Calculations with MACE-MPA-0 in MACE 0.3.16 are run on one candidate at a time to find which of 8 crystals of space group P4/mmm that contain oxygen has an elastic constant C33 of 172.6 GPa, within 9.0 GPa. The table below shows the mean nearest-neighbour distance of every candidate, as known from earlier calculations.

| candidate | mean nearest-neighbour distance (Å) |
|---|---|
| BaRuSO2 | 2.325 |
| Ba2YNbO6 | 2.250 |
| LaBi2ClO4 | 2.454 |
| HfAl2SnO6 | 1.995 |
| HfAl2GeO6 | 1.979 |
| HfAl2PbO6 | 2.003 |
| Ba2TaNbO6 | 2.224 |
| AlCoBi2O6 | 2.062 |

Among crystals of space group P4/mmm that contain oxygen, earlier results indicate that a larger mean nearest-neighbour distance mostly goes with a lower elastic constant C33, so the search was steered by the mean nearest-neighbour distance of each candidate. Calculating Ba2TaNbO6 first yields an elastic constant C33 of 293.2 GPa. Being above the target, this calls for a larger mean nearest-neighbour distance. The next candidate is therefore LaBi2ClO4, whose mean nearest-neighbour distance of 2.454 Å leads to 67.4 GPa. The last two results, joined by a straight line, point to a mean nearest-neighbour distance of about 2.347 Å. Since BaRuSO2 comes nearest among those left, with 2.325 Å, it is calculated next and gives 100.6 GPa. The result is too low. A crystal with a smaller mean nearest-neighbour distance is chosen next, namely Ba2YNbO6, with 2.250 Å, and the calculation gives 221.4 GPa. The search therefore closed without finding a suitable crystal. Both the rule that guided it and the values obtained so far suggest a mean nearest-neighbour distance between 2.250 Å and 2.325 Å, yet none of the candidates still untried lies within those bounds. The value for Ba2YNbO6, 221.4 GPa, was the closest one reached.